### Picking one of the crystals that contain aluminium by its band gap

Among 14 crystals that contain aluminium, we look for a band gap of 1.224 eV. Anything within 0.200 eV will do. The band gap comes from HSE06@PBE calculations in GPAW, done for one candidate after another. Before these calculations, each structure was relaxed with PBE.

We already know the mean atomic mass for every candidate. Here it is:

```
candidate            mean atomic mass (u)
La3YAl4O12 (Im-3m)                   40.3
AlGaIn2N4 (I-42m)                    47.8
YAlSi2O7 (C2/m)                      25.8
AlAuMo2O8 (P2)                       45.3
Al5Sb4As (I-4)                       69.7
Sr6AlGaN6 (P-6)                      50.5
Al4In4SbAs3P4 (R3m)                  64.9
AlGaO3 (C2/m)                        28.9
Ca4Al6O13 (I-43m)                    23.1
AlGaO3 (I4/mcm)                      28.9
AlIn3B2N6 (P31m)                     39.8
NaAlO2 (Pna2_1)                      20.5
Li4AlGa3O8 (C2)                      24.5
Al2GaIn5N8 (Pm)                      50.6
```

Here a rule from crystals that contain aluminium helps. As the mean atomic mass goes up, the band gap mostly goes down in these crystals. We choose accordingly.

1. We start with Ca4Al6O13. The result is 5.485 eV.
2. Too high, so the next pick has a higher mean atomic mass. That is Al2GaIn5N8, at 50.6 u, and it comes out at 1.488 eV.
3. Above the target, so the next candidate should have a higher mean atomic mass. Al4In4SbAs3P4, at 64.9 u, gives 1.337 eV.

This crystal meets the target, 1.224 eV, and we stop after three runs.